Crystals that contain cadmium: locating a target band gap

This entry seeks, among 10 crystals that contain cadmium, one with a band gap of 0.589 eV, within 0.060 eV. The band gap is calculated for one candidate at a time with PBEsol in Quantum ESPRESSO. Known values of the mean nearest-neighbour distance from earlier calculations are collected for all candidates here.

| candidate | structure | mean nearest-neighbour distance (Å) |
|---|---|---|
| Cd3Mo | Cu3Au type | 2.946 |
| Zn4CdSe5 | R3m | 2.451 |
| ZnCdSi2O6 | Cm | 1.825 |
| MgCdSeS | Pmm2 | 2.505 |
| Cd4Te3Se | P6_3mc | 2.709 |
| Cd7Pd3 | Im-3m | 2.729 |
| Zn3CdSeS3 | Pm | 2.353 |
| Mg3Zn2CdTe6 | P3m1 | 2.711 |
| Zn2CdSe2S | Imm2 | 2.423 |
| ZnCdGe2O6 | R3 | 1.930 |

In earlier results for crystals that contain cadmium, crystals whose mean nearest-neighbour distance is larger mostly had a smaller band gap. The search follows this rule within the family.

The search opens with ZnCdGe2O6, whose band gap comes out as 1.955 eV.

With the result too high, Cd4Te3Se is chosen for its larger mean nearest-neighbour distance of 2.709 Å. It returns 0.549 eV.

This crystal matches the target of 0.589 eV and is the one that was looked for. The search ends after two runs.